The aim is to find, among 15 crystals that contain titanium, one with a maximum zone-centre phonon frequency without LO shift of 435.5 cm⁻¹ within 20.0 cm⁻¹. Candidates are calculated one at a time with PBE in the unnamed plane-wave code. Values of mean nearest-neighbour distance from prior calculations are available for all candidates:

```
candidate	mean nearest-neighbour distance (Å)
TiNbMo2 (C2/m)	2.7243
HfTiGe2O6 (P4/mmm)	2.1131
Ca2ZrTiO6 (Pmm2)	2.0018
Ti2MnCo (P4/mmm)	2.5627
HfTi2PbO6 (P4/mmm)	2.0961
Ti2N (rutile)	2.0789
Ti2CdPb (Pmmm)	2.9756
TiPtSi2 (Pmc2_1)	2.4327
ZrTiInN (P-6m2)	2.3959
Ti2Cd (I4/mmm)	2.8320
TiTa (Cmmm)	2.8429
NaLaTi2O6 (P4/mmm)	2.0966
TiTaNb5Ru7 (Amm2)	2.6607
TiCo2Pd (P4mm)	2.5337
TiTaN2 (Imm2)	2.1713
```

Among crystals that contain titanium, a larger mean nearest-neighbour distance has in earlier results mostly gone with a lower maximum zone-centre phonon frequency without LO shift. The search makes use of this.

The calculation for Ti2Cd, the first candidate, gives a maximum zone-centre phonon frequency without LO shift of 268.3 cm⁻¹.

The value lies below the target. The next candidate has a smaller mean nearest-neighbour distance: Ti2MnCo, at 2.5627 Å, which gives 348.3 cm⁻¹.

From a straight line through the last two points, a mean nearest-neighbour distance of about 2.2692 Å is expected to meet the target. TiTaN2 comes closest at 2.1713 Å and gives 638.7 cm⁻¹.

A straight line through the last two results puts the target at a mean nearest-neighbour distance of about 2.4452 Å. Of the candidates left, TiPtSi2 comes nearest (2.4327 Å), and it gives 445.2 cm⁻¹.

This crystal fulfils the requirement. No further candidates are examined.